### A target mean nearest-neighbour distance among crystals that contain tin

Which of 15 crystals that contain tin has a mean nearest-neighbour distance of 2.6896 Å, within 0.0400 Å? The mean nearest-neighbour distance is calculated with PET-OMat-S in UPET 0.3.1 for one candidate at a time.

Listed below is the mean atomic mass of every candidate, which is known in advance.

```
candidate	mean atomic mass (u)
Zr6Sn2B (P-62m)	88.40
GeSn2Se3 (P-3m1)	91.16
Ge6SnTe6Se (Cm)	99.93
ZnSnPbCl6 (P312)	67.11
GeSnSb4Te8 (P2/m)	121.37
Cu2AgAuSn2 (I4mm)	111.56
Ba2NbSnO6 (P4/mmm)	58.23
Ge2Sn4Te3Se3 (P2/m)	103.32
SnO2 (P4_2/nmc)	50.24
AgAuPdSn (P3m1)	132.49
InAg6Sn (Fm-3m)	110.09
Si3Sn5 (P-43m)	84.73
CdSnPbSe3 (Cm)	112.54
Si3Sn2C3 (Pm)	44.71
Ge3SnTe4 (R-3m)	105.88
```

Since earlier results for crystals that contain tin show a higher mean atomic mass mostly going with a larger mean nearest-neighbour distance, the candidates are chosen accordingly.

First comes Ge6SnTe6Se, with a mean nearest-neighbour distance of 2.8102 Å.

Since the result is too high, the next candidate has a lower mean atomic mass. This is GeSn2Se3, at 91.16 u, and it gives 2.9417 Å.

Here the rule of thumb fails: GeSn2Se3 moved the result away from the target, and the mean atomic mass is clearly not all that counts. The search proceeds. With the result above the target, ZnSnPbCl6 is chosen for its lower mean atomic mass of 67.11 u. It gives 2.6070 Å.

With the result below the target, Si3Sn5 is chosen for its higher mean atomic mass of 84.73 u. It gives 2.6757 Å.

Since this is within the tolerance of the target value, this crystal is the one that was looked for, found after four runs.